# Finding the crystal among crystals of space group P4/mmm with the wanted formation energy

The aim here is to find, among 9 crystals of space group P4/mmm, one with a formation energy of -2.4587 eV/atom to within 0.0900 eV/atom. Each candidate gets its own PBEsol calculation in Quantum ESPRESSO 7.5, one after the other.

We already have the mean nearest-neighbour distance for all candidates from earlier work, as follows.

| candidate | mean nearest-neighbour distance (Å) |
|---|---|
| Fe2NiPt | 2.57 |
| SrCaW2Se6 | 2.65 |
| TiNbAsC | 2.38 |
| VMoN2 | 2.09 |
| SrSc2PbO6 | 2.20 |
| K2ZnCdF6 | 2.22 |
| Al2Cu | 2.49 |
| Hf2CoCu | 2.73 |
| TiRu6Mo | 2.68 |

For crystals of space group P4/mmm, past results suggest that a higher formation energy usually comes with a larger mean nearest-neighbour distance. We pick candidates with that in mind.

First up is SrCaW2Se6, with a formation energy of -0.5250 eV/atom.

Too high. Going to a smaller mean nearest-neighbour distance, we tried SrSc2PbO6 (2.20 Å) and got -2.4305 eV/atom.

So this is the crystal we were looking for, and the search ends after two runs.